## Selecting among crystals of space group C222 that contain phosphorus by band gap

For 8 crystals of space group C222 that contain phosphorus, the band gap is calculated with LDA in CP2K 2026.2, candidate by candidate, until one reaches 0.4 eV within 0.1 eV.

Earlier calculations provide the volume per atom for the candidates as follows.

```
candidate     volume per atom (Å³)
Al6SbAs4P                   22.825
In6AsP5                     25.329
Al6AsP5                     20.368
In6SbAsP4                   26.697
Al5InP6                     20.717
AlGaIn4As2P4                23.926
Ga6AsP5                     20.104
Al4Ga2As4PN                 19.259
```

Earlier results for crystals of space group C222 that contain phosphorus show that those with a larger volume per atom mostly have a smaller band gap. The search uses this to choose the next candidate. Calculation of Al5InP6 comes first and gives 1.5 eV. With the value too high, In6AsP5 follows, with a larger volume per atom of 25.329 Å³. It yields 0.3 eV. The value meets the target 0.4 eV within the tolerance, so this crystal is the result of the search.